Crystals of space group I4/mmm: screening by density

Target density: 9.94 g/cm³, within 0.30 g/cm³. Candidates: 14 crystals of space group I4/mmm. Calculated one by one, PBE, the unnamed code.

Mean atomic mass for all candidates, known beforehand:

| candidate | mean atomic mass (u) |
|---|---|
| PbF2 | 81.7 |
| Ti2CCl2 | 35.7 |
| Hf2Cl | 130.8 |
| Sn2As2Se | 93.2 |
| SnC2 | 47.6 |
| ScOs3 | 153.9 |
| Hf4Cl3 | 117.2 |
| In4Ru | 112.1 |
| Al2B3N5 | 15.6 |
| HfAg2Sn2 | 126.3 |
| BiAs2O2 | 78.2 |
| Sn3Te | 120.9 |
| Be2Tl | 74.1 |
| Mo3H | 72.2 |

For crystals of space group I4/mmm, a higher mean atomic mass mostly goes with a higher density. That is from earlier results. We use it to pick the next candidate.

Run 1 is Ti2CCl2. Its density comes out at 3.64 g/cm³.

Under target, so higher mean atomic mass next. Candidate Hf4Cl3, mean atomic mass 117.2 u. Result: 8.14 g/cm³.

From the last two results, a straight line points to a mean atomic mass of about 149.8 u. Ran ScOs3 (153.9 u): 16.57 g/cm³.

Linear estimate: mean atomic mass near 125.0 u. Nearest remaining candidate is HfAg2Sn2, at 126.3 u. Got 9.20 g/cm³.

Linear estimate for mean atomic mass: 129.1 u. Hf2Cl is closest among those left, with 130.8 u. Value 10.07 g/cm³.

This crystal is the one we wanted. Search done after five runs.